# Crystals that contain tungsten: finding a match for a target formation energy

Goal: find, among 12 crystals that contain tungsten, a crystal with a formation energy of -2.1552 eV/atom, within 0.0300 eV/atom. We run r2SCAN in GPAW 26.7.0 on one candidate at a time. Here's the mean atomic mass of each candidate, which we already know:

| candidate | mean atomic mass (u) |
|---|---|
| TiW3 (Ama2) | 149.8 |
| ReW3 (P4/mmm) | 184.4 |
| TiWSi4 (Cmmm) | 57.3 |
| W2MoO9 (Cmmm) | 50.6 |
| WMo (Amm2) | 139.9 |
| TaNb4W2Mo3 (Amm2) | 120.8 |
| TaWMoN3 (R3) | 83.8 |
| ZrTaW2Si8 (C222) | 72.0 |
| Ta6WGe7 (C2/m) | 127.0 |
| CoPtW2 (Pmm2) | 155.4 |
| W2Mo3N5 (P-6m2) | 72.6 |
| W2MoSi6 (Fmmm) | 70.2 |

Earlier results for crystals that contain tungsten show that those with a higher mean atomic mass mostly have a higher formation energy. We can use that to guide the choice.

First up is ReW3: 0.0331 eV/atom. Too high. Next is W2MoO9, whose mean atomic mass is lower at 50.6 u, and it gives -2.1683 eV/atom. So the search stops here: this crystal is the one, found after two runs.